At which pressure does the volume per atom of ZnAlGaS4 (I-4) equal 21.168 Å³, within 0.050 Å³? CHGNet 0.3.0 calculations in the chgnet package are used to answer this. Runs are available at 0, 0.5, 1 and 2 GPa and at no intermediate or further settings.

Starting at 0 GPa, the calculated value is 21.762 Å³.
So far the result is too high. From physics, pressure lowers the volume per atom. Accordingly, 1 GPa was run next, and it gave 21.155 Å³.
This is sufficiently close to the target of 21.168 Å³, so the search ends after two runs.
By interpolation between the runs, the value 21.168 Å³ corresponds to about 0.979 GPa.